Sought is the pressure at which TiMoN2 (P6_3/mmc) has a volume per atom of 9.41 Å³, within 0.02 Å³. Calculations with PBEsol in VASP are used. The settings available for runs are limited to 0, 4, 8, 12 and 16 GPa.

Starting at 0 GPa, the result is 9.64 Å³. It is known that pressure lowers the volume per atom. With the current value too high, 8 GPa was therefore chosen next, and 9.41 Å³ was obtained. With this, 9.41 Å³ is matched within the tolerance after two runs, and the search is closed.